### Search over pressure for a chosen density of KLaHfTiO6 (F-43m)

At which pressure does the density of KLaHfTiO6 (F-43m) come to 6.73 g/cm³, within 0.01 g/cm³? Calculations with PET-OMAD-S in UPET answer this. Results are available for 0, 2, 4, 6 and 8 GPa, and nowhere in between.

First, at 8 GPa: 6.79 g/cm³. The value so far is too high. Since pressure raises the density, the next run uses 4 GPa, which gives 6.67 g/cm³. A straight line through the last two runs reaches the target at about 6.0 GPa. The nearest available setting is 6 GPa, which gives 6.73 g/cm³. That result is close enough to 6.73 g/cm³, and the search stops after three runs.

In the order in which they were made, the runs described above are as follows.

```
pressure (GPa)  density (g/cm³)
8                          6.79
4                          6.67
6                          6.73
```